Out of 11 crystals of three elements, we look for one with a maximum zone-centre phonon frequency without LO shift of 211 cm⁻¹, within 30 cm⁻¹, and compute the maximum zone-centre phonon frequency without LO shift one candidate at a time with PET-OMAD-S+D3(BJ) in UPET. We start with what we have, the mean atomic mass of every candidate:

```
candidate         structure  mean atomic mass (u)
Al4AsP3                Amm2                  34.5
PbTiO3     cubic perovskite                  60.6
Mo4Te5S3                 Pm                  93.2
Zn3Te2Se               P3m1                  88.4
Si7SnC8                 R3m                  25.7
MoTeSe                   Cm                 100.8
Sc3Ga2N5               C2/m                  34.4
Sc5Al2N7               R-3m                  26.9
ZnCd3Se4               P2_1                  89.8
CaWO4                I4_1/a                  48.0
MgSiN2                  R3m                  20.1
```

For crystals of three elements, earlier results tell us something useful: when the mean atomic mass is higher, the maximum zone-centre phonon frequency without LO shift is mostly lower. So we let the mean atomic mass steer the search.

First up is Al4AsP3. It comes out at 437 cm⁻¹. The result is above the target, so we go for a higher mean atomic mass. With PbTiO3, at 60.6 u, we get 488 cm⁻¹. Here PbTiO3 pulls us away from the target, contrary to what mean atomic mass suggests. So mean atomic mass is not all that matters, and we continue. Since we're above the target, we try ZnCd3Se4, with its higher mean atomic mass of 89.8 u. It gives 222 cm⁻¹. That matches what we want, so this crystal is our answer.